To find which of 11 crystals of three elements reaches a volume per atom of 11.9 Å³ to within 0.6 Å³, candidates were calculated in turn using PET-OMAD-S as implemented in UPET.

The candidates are listed below together with their known mean atomic masses.

| candidate | mean atomic mass (u) |
|---|---|
| Si2GeSn (R3m) | 61.88 |
| GaB4P5 (Cm) | 26.78 |
| InAlSb2 (F-43m) | 96.33 |
| Al6PN5 (P31m) | 21.91 |
| Al2Ga3P5 (R3m) | 41.80 |
| Al2BSb3 (P3m1) | 71.68 |
| Al2CuAg (R3m) | 56.34 |
| SiGe6Sn3 (R3m) | 82.00 |
| Si5Ge6Sn (C2) | 57.91 |
| TaSi5C6 (R3) | 32.79 |
| HfSnO3 (cubic perovskite) | 69.04 |

The choice was guided by earlier results for crystals of three elements, in which a higher mean atomic mass usually accompanied a larger volume per atom.

The search begins with Al2CuAg, which gives 15.0 Å³.

Since the value exceeds the target, the next candidate is Al2Ga3P5, whose mean atomic mass is lower at 41.80 u. Its result is 20.3 Å³.

The outcome for Al2Ga3P5 runs counter to the expected trend, so the mean atomic mass cannot be the sole guide. Since the value exceeds the target, the next candidate is Al6PN5, whose mean atomic mass is lower at 21.91 u. Its result is 11.7 Å³.

Its result meets the target of 11.9 Å³ within the tolerance, which identifies it as the crystal sought.